# Target minimum direct gap of AlB3N4 (P-43m) and the corresponding shear strain between [110] and [001]

A minimum direct gap of 4.83 eV, within 0.01 eV, was sought for AlB3N4 (P-43m) by varying the shear strain between [110] and [001]. All runs were performed with HSE06 in VASP 6.6.1. The structures used had been relaxed beforehand with PBEsol. Only the values 0, +1.12, +2.25 and +3.38 % can be sampled in the calculations.

Initially, a value of 4.94 eV was obtained at 0 %.
With the first run placed at the end of the range and its value found to be too high, the settings on one side were excluded. The calculation at +1.12 % followed and gave 4.89 eV.
By a linear estimate, the target is reached at about +2.5 %. The run at the nearest setting, +2.25 %, yielded 4.83 eV.
This lies within the tolerance, and the search was ended after three runs.